The question here is which biaxial strain in the (001) plane gives TaGa3 (I4/mmm) a mean nearest-neighbour distance of 2.7107 Å, to within 0.0040 Å. Calculations with PBEsol, run in GPAW 26.7.0, are used to answer it. The possible settings for a run are limited to -1, 0, +1 and +2 %, so the answer has to be found among these values.

Starting at 0 %, the result is 2.6813 Å.

Because stretching a crystal usually moves its atoms apart, a result that is too low tells us which side to search next. The protocol takes +1 % and obtains 2.7084 Å.

This value satisfies the tolerance, so the protocol stops at this point.